**Searching crystals that contain arsenic for a target maximum zone-centre phonon frequency without LO shift**

Using PET-OMat-S in UPET, we calculate the maximum zone-centre phonon frequency without LO shift of 11 crystals that contain arsenic one after the other until one of them comes within 20 cm⁻¹ of 225 cm⁻¹. The table below gives the bulk modulus for each candidate, taken from earlier calculations.

| candidate | bulk modulus (GPa) |
|---|---|
| Li2NiAs2 (Cmcm) | 49.1 |
| GaAlAs2 (P-4m2) | 63.1 |
| CdSiAs2 (R3m) | 50.5 |
| Rb6AsP (P-6m2) | 10.8 |
| KAsS2 (R-3m) | 46.0 |
| Al4Ga4AsN7 (Pm) | 149.8 |
| Al4SbAs3 (Amm2) | 61.3 |
| B4SbAsP2 (R3m) | 129.4 |
| Al4SbAs2N (Pm) | 70.1 |
| ScAlAsP (Pmn2_1) | 62.7 |
| Ca4LiGaAs4 (Cm) | 41.2 |

Among crystals that contain arsenic, a higher bulk modulus mostly goes with a higher maximum zone-centre phonon frequency without LO shift, according to earlier results. This guided which candidate to try next.

We start with Al4SbAs2N, which gives 597 cm⁻¹. Since the value is too high, the next choice is Rb6AsP, with a lower bulk modulus of 10.8 GPa. Its result is 129 cm⁻¹. The last result falls short, so we go to Ca4LiGaAs4, where the bulk modulus is higher (41.2 GPa). The calculation gives 453 cm⁻¹. It is worth recording how this search ended. The runs completed so far, read alongside the search rule, indicate that the crystal we are looking for should have a bulk modulus between 10.8 GPa and 41.2 GPa. None of the remaining candidates lies in that window, so the search closes without a result. Of the crystals computed, Rb6AsP came closest, with 129 cm⁻¹.